**Searching crystals of three elements for a target elastic constant C44**

To find which of 13 crystals of three elements reaches an elastic constant C44 of 49.92 GPa within 3.00 GPa, the candidates are calculated one after another with UPET at the PET-OMAD-S level.

Previous calculations have established the volume per atom for each candidate, and the table that follows gathers these results.

\begin{tabular}{lrr}
\hline
candidate & structure & volume per atom (Å³) \\
\hline
SrIn2H2 & P-3m1 & 18.7 \\
Hf2AsC & R-3m & 15.5 \\
GaMo6Bi & Pm-3 & 15.9 \\
ZrZnCu2 & Heusler & 14.3 \\
Li2AuSn & F-43m & 16.6 \\
Ga2CS & R3m & 15.8 \\
K2PdBr4 & P4/mmm & 33.1 \\
LiPd2Sn & Heusler & 15.2 \\
Mg3ZnSe4 & P3m1 & 25.2 \\
KYCu10 & P6/mmm & 14.7 \\
CsLaS2 & R-3m & 31.4 \\
HfIrSb & half-Heusler & 20.6 \\
Ta2NbRu3 & P4/mmm & 15.6 \\
\hline
\end{tabular}

Earlier results for crystals of three elements show that those with a larger volume per atom mostly have a lower elastic constant C44, and this trend guided the choice of candidates. Beginning with Hf2AsC, one obtains an elastic constant C44 of 122.62 GPa. Because the last value is too high, CsLaS2 is chosen next for its larger volume per atom of 31.4 Å³, yielding 19.93 GPa. Drawing a straight line through the two most recent results places the target at a volume per atom of roughly 26.8 Å³, which leads to Mg3ZnSe4 (25.2 Å³) and a result of 12.40 GPa. With Mg3ZnSe4 the search moves away from the target, which indicates that the volume per atom alone does not decide the outcome. As the result falls short of the target, the search turns to a crystal with a smaller volume per atom, namely SrIn2H2 (18.7 Å³), and obtains 25.42 GPa. Because the last value is too low, Ta2NbRu3 is chosen next for its smaller volume per atom of 15.6 Å³, yielding 67.83 GPa. A straight line through the last two results puts the target at a volume per atom of about 16.9 Å³. Of the remaining candidates, Li2AuSn comes nearest with 16.6 Å³, and it gives 49.72 GPa. As this result meets the target within the tolerance, this crystal is the one being looked for, and the search was complete after six runs.